At which strain along [010] under uniaxial stress does the transverse strain of La3Sc (Imm2) come to -0.64 %, within 0.06 %? This was determined from MACE-MPA-0 calculations in MACE. Calculations can be carried out at -2.4, -1.2, +1.2 and +2.4 % only.

The initial run was done at -1.2 % and yields 0.31 %. The value so far is too high. Since a crystal that is stretched in one direction usually shrinks across it, the next run uses +2.4 %, which gives -0.62 %. That lies within the tolerance, and no further runs were needed.